### A target volume per atom for V3B4 (Immm) and the biaxial strain in the (001) plane that yields it

The volume per atom of V3B4 (Immm) depends on the biaxial strain in the (001) plane. We look for the biaxial strain in the (001) plane that gives 8.24 Å³, within 0.02 Å³. For this we run LDA calculations in CP2K. The calculations can be done only at -1.6, -0.8, 0, +0.8 and +1.6 %.

A first run at 0 % gives 8.13 Å³. Our value is too low. It is known that stretching a crystal usually gives it more volume. This points to +0.8 % as the next setting. With +0.8 %, the value is 8.24 Å³. The value lies within the tolerance. We stop after two runs.